Setting the density of TaC (rock salt) by adjusting the share of Ta replaced by W

At which share of Ta replaced by W does the density of TaC (rock salt) reach 15.0 g/cm³, within 0.1 g/cm³? Calculations with r2SCAN in the unnamed plane-wave code answer this. We are restricted to runs at 0, 25, 50, 75 and 100 %.

Starting at 0 %, we obtain 14.4 g/cm³. Next comes 25 %, which gives 14.7 g/cm³. It is chosen because the first run, made at the extreme setting, gave a value that was too low, so only settings on the opposite side are left to try.

A linear estimate based on the last two runs gives about 50 %. Running at the nearest setting, 50 %, yields 15.0 g/cm³. This meets the target of 15.0 g/cm³ within the tolerance, and the search ends.